Candidates from titanium vacancies with a required defect formation energy

This search goes through 13 titanium vacancies to find one with a defect formation energy of 2.29 eV within 0.20 eV. The calculations use PET-OMat-S in UPET 0.3.1, one crystal at a time. Previous calculations have established the outward shift of the neighbours of each candidate. These values are collected here.

```
candidate    crystal structure                                                      defect  mean outward shift of neighbours (Å)
TiNbMoSi6                   P2                                Ti vacancy, cell of 35 atoms                                -0.046
HfTiSi2                 Pmc2_1                                Ti vacancy, cell of 31 atoms                                -0.043
Zr3Ti2Al                   R32                                Ti vacancy, cell of 23 atoms                                 0.029
HfTiO4                   I-4m2                                Ti vacancy, cell of 29 atoms                                 0.180
Ti2Zn                   I4/mmm                                Ti vacancy, cell of 26 atoms                                -0.056
TiTaCN                     R3m                                Ti vacancy, cell of 27 atoms                                 0.061
BaTi2Sb2S               P4/mmm                                Ti vacancy, cell of 23 atoms                                -0.097
Ti3SeS5                      –  Ti vacancy (next to 5 S and 1 Se), sheet, cell of 26 atoms                                 0.302
TiPdGe                   P-62m                                Ti vacancy, cell of 26 atoms                                 0.003
TiIrSi2                 Pmc2_1                                Ti vacancy, cell of 31 atoms                                -0.111
TiTaNb2C2                 P3m1                                Ti vacancy, cell of 23 atoms                                 0.083
TiAl2                     Cmcm                                Ti vacancy, cell of 35 atoms                                -0.014
Hf3Ti4TaSi8                 Pm                  Ti vacancy (site 3 of 4), cell of 31 atoms                                -0.032
```

The choice of candidates is guided by earlier results for titanium vacancies, in which a larger outward shift of the neighbours mostly came with a higher defect formation energy.

For the Ti vacancy in Ti3SeS5, the first crystal calculated, the result is 5.70 eV.

That is above the target, so we choose the Ti vacancy in HfTiO4, whose outward shift of the neighbours of 0.180 Å is smaller. It gives 15.47 eV.

The step to the Ti vacancy in HfTiO4 increased the distance to the target. Clearly the outward shift of the neighbours does not account for everything, so we continue. Since the value is too high, the next candidate is the Ti vacancy in TiIrSi2, with a smaller outward shift of the neighbours of -0.111 Å. Its result is 1.34 eV.

Following a straight line through the last two results, the target should lie near an outward shift of the neighbours of -0.091 Å. The closest remaining candidate, the Ti vacancy in BaTi2Sb2S at -0.097 Å, gives 0.50 eV.

This does not follow the rule of thumb: the Ti vacancy in BaTi2Sb2S takes the result away from the target. Other factors besides the outward shift of the neighbours play a part, and the search goes on. Since the value is too low, the next candidate is the Ti vacancy in TiNbMoSi6, with a larger outward shift of the neighbours of -0.046 Å. Its result is 3.73 eV.

A straight line through the last two results places the target at an outward shift of the neighbours of about -0.069 Å. The closest remaining candidate is the Ti vacancy in Ti2Zn (-0.056 Å), which gives 2.14 eV.

It matches the target of 2.29 eV within the tolerance, and the search stops after six runs.